**Selecting from crystals of space group F-43m by maximum zone-centre phonon frequency without LO shift**

Using the unnamed code with r2SCAN, candidates from 12 crystals of space group F-43m are calculated one by one until one has a maximum zone-centre phonon frequency without LO shift of 358.89 cm⁻¹ within 5.00 cm⁻¹.

Listed below is the bulk modulus for each candidate, taken from earlier calculations.

| candidate | bulk modulus (GPa) |
|---|---|
| TiNbAlMo | 173.42 |
| LiAlCo4Se8 | 82.05 |
| TiAlIrW | 223.82 |
| Li2CdPt | 73.07 |
| TaWMo2 | 267.48 |
| TiMnRhGe | 222.59 |
| TiTaRuW | 243.40 |
| TaRuWMo | 283.42 |
| TiNbRuMo | 222.12 |
| NbNiWMo | 241.06 |
| NbMnAlCo | 216.78 |
| AlNiAg2 | 135.37 |

The choice is guided by earlier results for crystals of space group F-43m: where the bulk modulus is higher, the maximum zone-centre phonon frequency without LO shift is mostly lower.

The first candidate is NbMnAlCo, and its maximum zone-centre phonon frequency without LO shift comes out as 340.90 cm⁻¹. Since the result falls short of the target, AlNiAg2 follows, with a lower bulk modulus of 135.37 GPa, and yields 230.80 cm⁻¹. This time the rule fails: AlNiAg2 moves away from the target, so more than bulk modulus is at play. The search proceeds. With the value too low, Li2CdPt is tried next for its lower bulk modulus of 73.07 GPa. Result: 361.38 cm⁻¹. This crystal is the one sought, matching 358.89 cm⁻¹. The search ends after three runs.